Finding the pressure at which TlBiSe2 (R-3m) reaches a target density

For TlBiSe2 (R-3m), we look for the pressure that brings the density to 8.73 g/cm³, within 0.05 g/cm³. The runs are done with MACE-MPA-0 in MACE 0.3.16. Runs can only be done at 0, 1.5, 3 and 6 GPa. Nothing in between is available.

At 3 GPa, the first calculation yields 8.26 g/cm³. We know that pressure raises the density. With the value so far too low, the next setting to try is 6 GPa. It gives 8.71 g/cm³. This meets the tolerance, which ends the search after two runs.